Among 10 crystals that contain tungsten, one is sought whose longitudinal speed of sound is 5.85 km/s within 0.08 km/s. Calculations with r2SCAN in the unnamed plane-wave code are run on one candidate after another.

The table below gives the mean atomic mass of each candidate, which is known beforehand.

| candidate | structure | mean atomic mass (u) |
|---|---|---|
| VWSi4 | Cmmm | 57.9 |
| SrMnWO6 | P312 | 46.9 |
| ZrAl2W3C2 | P3m1 | 90.1 |
| PdW2B2 | Immm | 99.1 |
| TaAl5CuW | P4/mmm | 70.4 |
| ScWO4 | Cmmm | 48.8 |
| AlCo2W | P4/mmm | 82.2 |
| TiWGe2 | P4mm | 94.2 |
| TiAl10W | P312 | 41.8 |
| VW2MoC4 | Pmm2 | 70.3 |

We can use a trend seen before in crystals that contain tungsten: a higher mean atomic mass mostly comes with a lower longitudinal speed of sound. It points to the next candidate.

The first candidate is ScWO4. Its longitudinal speed of sound comes out at 7.03 km/s. The last result sits above the target. Next comes AlCo2W, with its higher mean atomic mass of 82.2 u, and it gives 6.33 km/s. That is above the target. A crystal with a higher mean atomic mass should help, so TiWGe2 (94.2 u) is next, giving 5.36 km/s. The linear estimate is a mean atomic mass of about 88.1 u. ZrAl2W3C2, whose mean atomic mass is 90.1 u, comes nearest and gives 5.81 km/s. Found it after four runs. The search ends.